### In-plane stress of MgZnO2 (Pmn2_1) as a function of biaxial strain in the (001) plane

At what biaxial strain in the (001) plane does the in-plane stress of MgZnO2 (Pmn2_1) equal -0.54 GPa to within 0.09 GPa? This is determined by PBE+D3(BJ) calculations in SIESTA 5.4.2. Runs can be performed at -1, -0.5, +0.5 and +1 %, and at no other setting.

A first calculation at -1 % returns -0.98 GPa. Present result: too low. Relevant relation: more stretching needs more tensile stress. Next setting: -0.5 %. Result at -0.5 %: -0.49 GPa. The deviation from -0.54 GPa is within the tolerance. The search is complete after two runs. By interpolation, the setting for exactly -0.54 GPa is about -0.551 %.